## How I found the biaxial strain in the (100) plane for a chosen density in HfTiS4 (I-4m2)

Here the goal is a density of 4.37 g/cm³ for HfTiS4 (I-4m2), to within 0.01 g/cm³, by adjusting the biaxial strain in the (100) plane. I did the calculations with r2SCAN in GPAW. For this I'm restricted to runs at 0, +0.5, +1 and +1.5 %.

First I tried 0 %. That gives 4.47 g/cm³. So far the value is too high. We know that stretching a crystal usually lowers its density, so the next setting I tried was +0.5 %. It gave 4.43 g/cm³. That moves toward the target but falls short, so I pushed on to +1 %. The result is 4.40 g/cm³. Fitting a straight line to the last two points puts the target near +1.50 %, so I ran the closest available setting, +1.5 %, and got 4.37 g/cm³. That falls inside the tolerance, and the search took four runs in total.